This section follows a search for the biaxial strain in the (001) plane at which the net spin moment per atom of Fe7Ni (Cmmm) equals 1.993 μB within 0.004 μB, using PBEsol in GPAW. Runs exist for 0, +1.2, +2.4 and +3.6 % and for no other settings, so the question has to be answered on this grid.

At 0 %, the starting point, the result is 1.967 μB. Since the first run, made at the end of the range, gave a value that was too low, every setting that could raise it lies on the same side. We take +1.2 % next and find 1.994 μB. The result therefore meets the target of 1.993 μB within the tolerance, and we end the search. An interpolation between the runs suggests that the value would be exactly 1.993 μB at about +1.16 %.